Among 11 crystals of three elements, the task is to find a crystal whose effective electron mass is 0.61 mₑ to within 0.02 mₑ. The effective electron mass is calculated with PBE+D4, in CP2K, candidate by candidate. Structures come from an earlier relaxation with PBEsol.

The table sets out the minimum direct gap of every candidate, as known from earlier calculations.

```
candidate  structure  minimum direct gap (eV)
Al2Ga3As5        R3m                    0.881
NaLiCl2         Amm2                    5.067
ZnGa2Te4         I-4                    1.348
ZnSiO3            Cm                    1.137
RbLiSe2     P6_3/mmc                    1.110
Zn5SeS4          R3m                    1.633
Al3InN4         P3m1                    1.447
KAlF4           Cmmm                    6.700
LiAlF4          Cmmm                    7.580
In3AsP2        I-4m2                    0.323
Na7LiO4         C2/m                    1.351
```

The choice is guided by earlier results for crystals of three elements: where the minimum direct gap is larger, the effective electron mass is mostly larger too.

The search starts with Na7LiO4, which gives 0.33 mₑ. Too low, so the search moves to a larger minimum direct gap and takes NaLiCl2, with 5.067 eV. The result is 0.45 mₑ. The result falls short, so a larger minimum direct gap is tried: KAlF4, at 6.700 eV, gives 0.58 mₑ. A straight line through the last two results puts the target at a minimum direct gap of about 7.077 eV. Of those left, LiAlF4 comes nearest (7.580 eV) and gives 0.62 mₑ. The result is close enough to the target, and the search among crystals stops here.